Target: a volume per atom of 12.340 Å³ for ZnInSiN3 (Cc), within 0.030 Å³, reached by adjusting the biaxial strain in the (001) plane. Each run is a MACE-MPA-0 calculation in MACE. Only the settings -1.2, 0, +1.2 and +2.4 % can be used for runs.

A first run at 0 % gives 12.152 Å³.
So far the result is too low. It is known that stretching a crystal usually gives it more volume. The next setting was therefore +1.2 %, which gave 12.347 Å³.
This is within the tolerance of the target, and the search ends.